Effective hole mass across crystals of space group Cmmm: search for a target value

Sought here is a crystal among 9 crystals of space group Cmmm with an effective hole mass of 0.40 mₑ, within 0.07 mₑ. Values come from mBJ in VASP, one candidate at a time. All crystal structures had been relaxed with r2SCAN before these calculations.

Each candidate's minimum direct gap, known from earlier calculations, is shown in the table.

\begin{tabular}{lr}
\hline
candidate & minimum direct gap (eV) \\
\hline
NbBiO4 & 2.0 \\
Ca2Cl2O & 5.1 \\
BiSbO4 & 2.9 \\
VInO4 & 1.6 \\
BiVO4 & 0.5 \\
NbInO4 & 3.1 \\
InPO4 & 3.0 \\
Sc2AlInN4 & 1.9 \\
TaInO4 & 4.1 \\
\hline
\end{tabular}

Earlier results for crystals of space group Cmmm show that those with a larger minimum direct gap mostly have a larger effective hole mass. This guides the choice. Starting with Ca2Cl2O gives 2.30 mₑ. That is too high, so a crystal with a smaller minimum direct gap is next: NbBiO4, whose minimum direct gap is 2.0 eV. It gives 0.41 mₑ. The search ends here, after two runs: this crystal meets the target, 0.40 mₑ.